The aim is a volume per atom of 8.598 Å³ (tolerance 0.010 Å³) for AlBN2 (Cm), to be reached by varying the biaxial strain in the (001) plane. Calculations use LDA in CP2K. Calculations are available only at -1, -0.5, 0, +0.5 and +1 %.

We start at 0 % and obtain 8.744 Å³. The value obtained so far is too high. It is known that stretching a crystal usually gives it more volume, so the search moves to -1 % and obtains 8.595 Å³. The search is complete after two runs, since this value matches the target within the tolerance.